The question here is which biaxial strain in the (001) plane gives SrTiO3 (cubic perovskite) a strain normal to the plane of −1.008 %, within 0.100 %. We calculate the strain normal to the plane with PBE, using ABINIT. Our runs are limited to the settings -1.6, -0.8, +0.8 and +1.6 %.

We start at +0.8 % and obtain −0.489 %.

The current value is too high, and a crystal that is stretched in a plane usually gets thinner across it. The next setting is therefore +1.6 %. It returns −0.948 %.

This lies within the tolerance of the target, so the search ends after two runs.